# Finding the biaxial strain in the (0001) plane that gives Mo2Te3Se (P-6m2) a target density

To find the biaxial strain in the (0001) plane that brings the density of Mo2Te3Se (P-6m2) to 7.63 g/cm³ (within 0.01 g/cm³), I ran a series of rev-vdW-DF2 calculations with VASP 6.6.1. The choice is limited to -1, -0.5, 0, +0.5 and +1 %, so any answer has to be one of those.

At −0.5 % the result is 7.58 g/cm³. The value so far is too low. Since stretching a crystal usually lowers its density, the next setting to try is −1 %, and that gives 7.63 g/cm³. That meets the target within the tolerance, and the search ends here.